At which biaxial strain in the (001) plane does the volume per atom of Ge3Sn2Te3Se2 (Cm) reach 26.024 Å³, within 0.030 Å³? I answer this with PET-OMAD-S calculations in UPET. Available settings: -3, -1.5, 0, +1.5 and +3 %. Calculations at other settings are not possible.

Run one, at 0 %: 26.621 Å³.

My current result is too high, and stretching a crystal usually gives it more volume. I therefore chose -3 % and obtained 25.964 Å³.

With the target between the values at -3 % and 0 %, I choose -1.5 % next. The result is 26.034 Å³.

It matches the target of 26.024 Å³ within the tolerance. Search complete.

By interpolation, the setting for exactly 26.024 Å³ is about -1.71 %.

All runs from this brief appear below in the order in which they were made.

```
strain (%)  volume per atom (Å³)
0                         26.621
-3                        25.964
-1.5                      26.034
```